Finding the biaxial strain in the (0001) plane that gives ZnS (P6_3mc) a set strain normal to the plane

The biaxial strain in the (0001) plane is sought at which the strain normal to the plane of ZnS (P6_3mc) comes to 0.69 % (tolerance 0.10 %). Method: PBEsol in VASP. Runs can be made at -2, -1, +1 and +2 % only.

The first run, at -2 %, gives 1.33 %. So far the value is too high, and a crystal that is stretched in a plane usually gets thinner across it. This points to -1 %, giving 0.67 %. This is within the tolerance of the target, so the search ends.